The band gap of Na2SrSnO4 (P-6m2) is to reach 1.726 eV, within 0.006 eV, by choice of the strain along [0001] under uniaxial stress. Runs use HSE06@PBE in GPAW 26.7.0. The structures used here were relaxed with PBE in advance. Runs are possible only at the following settings: -1.6, -0.8, 0, +0.8 and +1.6 %.

Starting at 0 % gives 1.699 eV.

The result lies below the target, and a single run gives no direction. The run at −1.6 % gives 1.646 eV.

A straight line through the last two runs reaches the target at about +0.82 %. The nearest available setting, +0.8 %, gives 1.728 eV.

This meets the target within the tolerance. The search ends after three runs.

For reference, the complete sequence of runs is tabulated below.

```
strain (%)  band gap (eV)
0                   1.699
−1.6                1.646
0.8                 1.728
```